Which of the 10 crystals that contain cobalt reaches a maximum zone-centre phonon frequency without LO shift of 214.91 cm⁻¹, within 6.00 cm⁻¹? To answer this, PBEsol calculations in VASP 6.6.1 are run for one candidate at a time. Earlier calculations give the mean nearest-neighbour distance of each candidate, as listed below.

| candidate | mean nearest-neighbour distance (Å) |
|---|---|
| InCo2Ge (Heusler) | 2.585 |
| FeCoPt2 (P4/mmm) | 2.626 |
| AlCoNi (half-Heusler) | 2.349 |
| CoIrRuW (Pmmm) | 2.633 |
| AlCo2Ru (Heusler) | 2.499 |
| CoPt (P4/mmm) | 2.622 |
| Al2CoNi (Pmc2_1) | 2.416 |
| CoWSi (half-Heusler) | 2.383 |
| TaAlCoRu (P4mm) | 2.587 |
| MnCo2Si (Heusler) | 2.407 |

The choice draws on earlier results for crystals that contain cobalt: those with a larger mean nearest-neighbour distance mostly show a lower maximum zone-centre phonon frequency without LO shift.

The first candidate is AlCoNi, with a maximum zone-centre phonon frequency without LO shift of 326.77 cm⁻¹. With the result too high, AlCo2Ru is chosen for its larger mean nearest-neighbour distance of 2.499 Å. It yields 323.68 cm⁻¹. The value lies above the target, so the search turns to a larger mean nearest-neighbour distance and takes CoIrRuW, at 2.633 Å. This gives 220.04 cm⁻¹. Its value matches the target of 214.91 cm⁻¹ within the tolerance, so the search ends here.